# Finding the share of Ga replaced by Al at which Ga2TeS2 (I4_1md) reaches the wanted transverse speed of sound

The question was what share of Ga replaced by Al brings the transverse speed of sound of Ga2TeS2 (I4_1md) to 2.27 km/s, give or take 0.02 km/s. I searched for the answer with PET-OMAD-S in UPET 0.3.1. Of all the settings, only 25, 50, 75 and 100 % are open to me for runs.

Starting at 25 %, I got a value of 2.17 km/s.

The value from my first run was too low, and that run had used the last setting available in that direction. That left one side only, so I tried 50 % and got 2.27 km/s.

This is close enough to 2.27 km/s, and the search ended with that run.